## A search among crystals that contain tellurium for a chosen effective hole mass

We looked for a crystal with an effective hole mass of 0.24 mₑ, within 0.05 mₑ, among 10 crystals that contain tellurium. Each candidate was calculated in turn with PBE+D3(BJ) in GPAW. The minimum direct gap of each candidate was known from earlier calculations and is listed in the following table.

<table>
<tr><th>candidate</th><th>structure</th><th>minimum direct gap (eV)</th></tr>
<tr><td>Mo4TeSeS6</td><td>Pm</td><td>1.091</td></tr>
<tr><td>ZnPbTe2</td><td>P6_3mc</td><td>0.839</td></tr>
<tr><td>W3MoTe2Se6</td><td>P3m1</td><td>1.143</td></tr>
<tr><td>WMoTe4</td><td>Cm</td><td>0.955</td></tr>
<tr><td>In8Te2Se3S3</td><td>Pm</td><td>0.451</td></tr>
<tr><td>ScSbTe2Se</td><td>P2_1/m</td><td>0.712</td></tr>
<tr><td>Ga6TeSe3S2</td><td>Cm</td><td>0.896</td></tr>
<tr><td>Ga8Te3Se3S2</td><td>Pm</td><td>0.533</td></tr>
<tr><td>CeTeO</td><td>half-Heusler</td><td>0.754</td></tr>
<tr><td>Mo4Te3Se2S3</td><td>Pm</td><td>0.906</td></tr>
</table>

Earlier results for crystals that contain tellurium had shown that those with a larger minimum direct gap mostly had a larger effective hole mass, and this guided the choice.

The first candidate was In8Te2Se3S3, whose effective hole mass came out at 0.17 mₑ. As the value was below the target, Ga8Te3Se3S2 was calculated next, having a larger minimum direct gap, 0.533 eV. It gave 0.22 mₑ. It was thus the crystal that had been looked for, with a result matching the target of 0.24 mₑ.